The question here is at which pressure the density of Ca2GeO4 (I4/mmm) reaches 4.745 g/cm³, within 0.020 g/cm³, and we answer it with PBEsol calculations in Quantum ESPRESSO. The settings open to us are 0, 5, 10 and 15 GPa, and no runs are possible in between.

The first run, at 0 GPa, gives 4.422 g/cm³.

Our current value is too low. Physics points the way here: pressure raises the density. Following that, we moved to 5 GPa and obtained 4.564 g/cm³.

Drawing a straight line through the last two results puts the target near 11.4 GPa, so we run at 10 GPa, the closest setting available, and get 4.692 g/cm³.

The direction is right but the step was too small. Going further to 15 GPa gives 4.809 g/cm³.

We have to stop here without a match. The settings 10 GPa and 15 GPa sit next to each other, and their results bracket the target of 4.745 g/cm³, but both miss it by more than the tolerance allows. The better one is 10 GPa, at 4.692 g/cm³, and a straight line between them crosses the target near 12.3 GPa.